**Selecting a crystal by its band gap from among crystals of space group R-3c**

Which of 8 crystals of space group R-3c has a band gap of 0.5 eV, within 0.1 eV? The band gap is calculated for one candidate at a time, with PBE in Elk. Each candidate's mean atomic mass is available beforehand and is shown in the table.

| candidate | mean atomic mass (u) |
|---|---|
| Rh2S3 | 60.4 |
| LaGaO3 | 51.3 |
| LaAlO3 | 42.8 |
| Y2O3 | 45.2 |
| GaBiO3 | 65.3 |
| AlCl3 | 33.3 |
| TaAgO3 | 67.4 |
| YAlO3 | 32.8 |

Since earlier results for crystals of space group R-3c show that a higher mean atomic mass mostly comes with a smaller band gap, the candidates are chosen with this in mind.

For AlCl3, taken first, the result is 3.2 eV. Too high. We move to a higher mean atomic mass and take Rh2S3, whose mean atomic mass is 60.4 u. The result is 0.4 eV. The target is met by Rh2S3, which gives 0.4 eV.